Targeting a given substitution energy within point defects in crystals that contain silicon

Among 14 point defects in crystals that contain silicon, a crystal with a substitution energy of 3.89 eV, within 0.20 eV, was sought. The substitution energy was calculated for one candidate at a time with SevenNet-0+D3(BJ) in SevenNet 0.13.0. The table below lists the change in volume per atom of each candidate as known from earlier calculations.

```
candidate   crystal structure                                                               defect  change in volume (%)
Si3N4                  P6_3/m                                            S-doped, cell of 28 atoms                 4.537
Si2GeN4                    Cc                                           Bi-doped, cell of 28 atoms                 4.460
MgSiO3                   C2/m                                           Cl-doped, cell of 30 atoms                 5.811
SiS2                   P2_1/c                                           In-doped, cell of 36 atoms                 1.311
SiC                     I-4m2  In-doped, −1.2% biaxial strain in the (001) plane, cell of 32 atoms                 2.535
TiSi2O6                    C2                                            F-doped, cell of 36 atoms                 1.105
Mg2SiSnN4                 I-4                                           Bi-doped, cell of 32 atoms                 3.417
MgZnSi2O6                  R3                                           Ag-doped, cell of 40 atoms                 2.098
Si5GeN8                    Pm                                            O-doped, cell of 42 atoms                 0.058
ZrSiTe                 P4/nmm                                           Se-doped, cell of 48 atoms                -0.877
Hf2SiGeO8                 I-4                                           Ta-doped, cell of 24 atoms                -0.236
Mg2Si2AsP3                 C2                                           Te-doped, cell of 32 atoms                 2.113
HfSiC2                   P3m1                                           Ga-doped, cell of 32 atoms                 1.399
In2Si2O7                 C2/m                                           Te-doped, cell of 55 atoms                 0.417
```

The choice of candidates relied on earlier results for point defects in crystals that contain silicon, in which the substitution energy is mostly higher where the change in volume per atom is larger.

The first candidate is Ta-doped Hf2SiGeO8, with a substitution energy of 3.10 eV. Too low. Moving to a larger change in volume per atom, the next candidate is Te-doped In2Si2O7 (0.417 %), which yields 2.76 eV. Contrary to the expected trend, the result for Te-doped In2Si2O7 is further from the target. The change in volume per atom is therefore not all that counts. Further candidates were calculated. Since the value falls short of the target, Ga-doped HfSiC2 was taken next because of its larger change in volume per atom of 1.399 %. The result is 2.06 eV. Ga-doped HfSiC2 moved the result away from the target. The change in volume per atom thus does not fully govern the outcome, and the search was continued. Since the value falls short of the target, Bi-doped Mg2SiSnN4 was taken next because of its larger change in volume per atom of 3.417 %. The result is 3.77 eV. With this result within the tolerance, the search is complete. It required four runs.